The maximum zone-centre phonon frequency without LO shift of GaSe (P6_3/mmc) is to be brought to 308 cm⁻¹, within 1 cm⁻¹. The required biaxial strain in the (0001) plane is found by runs with vdW-DF-cx, done in SIESTA 5.4.2. No settings other than -0.8, 0, +0.8 and +1.6 % can be used for the runs.

At 0 %, a first value of 304 cm⁻¹ is obtained. This result is too low. To find the direction, a second run is needed. At -0.8 %, it gives 308 cm⁻¹. This meets the target: 308 cm⁻¹ at -0.8 %. The total is two runs.